Calculations with HSEsol in VASP are carried out on 9 crystals of two elements, one at a time, to find one with a minimum direct gap of 5.0 eV, within 0.1 eV. All calculations were performed on structures that had been relaxed beforehand with r2SCAN.

The mean atomic mass is already known for each candidate and is listed in the following table.

```
candidate	structure	mean atomic mass (u)
Sn3P4	P-43m	69
Si5Sn3	Cmm2	62
NaN3	C2/m	16
LaCl3	Fm-3m	61
TiO2	P6_222	27
Cs2S3	Cmc2_1	72
Ag2Se	Cmcm	98
PtAs2	Pa-3	115
Cu2S	Pn-3m	53
```

Earlier results for crystals of two elements show that those with a higher mean atomic mass mostly have a smaller minimum direct gap. This relation is used to guide the choice of candidates. The first calculation is carried out for Ag2Se and yields a minimum direct gap of 1.3 eV. The value lies below the target. The search therefore moves to TiO2, whose mean atomic mass of 27 u is lower, and obtains 5.0 eV. This is the crystal that was sought, and the search concludes here.